Calculations with PET-OMat-S in UPET are used to find, among 10 crystals that contain vanadium, one with a shear modulus of 89 GPa within 5 GPa. Each calculation treats a single candidate. For each candidate, the table below gives the volume per atom obtained in previous calculations.

```
candidate  structure  volume per atom (Å³)
Zr4VN5          R-3m                 11.50
V4Si7Ge           C2                 13.08
Sr2NbVO6      P4/mmm                 13.12
V2Cu2O7         C2/m                 14.97
Ti2VSi        P4/mmm                 14.72
VNiSiGe       Pmn2_1                 13.02
Ti2VN3        I4/mmm                  9.36
Li2VSe2         I222                 20.73
TaNbVN3          P-6                 10.91
Ti2VCN2         I4mm                  9.51
```

The selection relies on a trend found earlier for crystals that contain vanadium: a larger volume per atom mostly accompanies a lower shear modulus.

The search begins with Ti2VSi. Its shear modulus is 41 GPa. Being below the target, the result points to a crystal with a smaller volume per atom. For VNiSiGe, with 13.02 Å³, the calculation gives 43 GPa. Since the value is too low, the search moves to a smaller volume per atom and takes TaNbVN3 (10.91 Å³), which yields 141 GPa. Joining the two most recent results by a straight line indicates a volume per atom of about 12.03 Å³. Among those left, Zr4VN5 (11.50 Å³) lies nearest and gives 128 GPa. The search ends without a match. Judging by the results so far and by the rule that guided the search, the wanted crystal should have a volume per atom between 11.50 Å³ and 13.02 Å³, yet none of the untried candidates falls in that interval. The closest result was that of Zr4VN5, at 128 GPa.